### Finding a chosen formation energy in one of the crystals that contain magnesium

Goal: find among 9 crystals that contain magnesium one with a formation energy of -1.1943 eV/atom within 0.0700 eV/atom. Candidates are calculated one after another using PBEsol in VASP. For each candidate, the mean nearest-neighbour distance is already known from earlier calculations. The values are:

| candidate | mean nearest-neighbour distance (Å) |
|---|---|
| GdMgFe4 (F-43m) | 2.615 |
| LiMgPdSn (F-43m) | 2.783 |
| MgSb2O5 (Cmcm) | 2.052 |
| Mg4ZrHfO8 (C2/m) | 2.031 |
| Mg4TeSeS2 (Cm) | 2.508 |
| MgPb3O4 (P4/mmm) | 2.234 |
| MgAl3 (Cmmm) | 2.905 |
| LiMg2Cd3O8 (R3m) | 2.046 |
| MgSiAs2 (Pna2_1) | 2.412 |

Known trend for crystals that contain magnesium: mean nearest-neighbour distance and formation energy mostly rise together. The choice of candidates follows this.

The search starts with MgPb3O4, which gives -1.3270 eV/atom. The value is too low, so the search moves to a larger mean nearest-neighbour distance. Mg4TeSeS2 has 2.508 Å, and its result is -1.1860 eV/atom. The target was -1.1943 eV/atom. This crystal meets it. No further candidates are needed.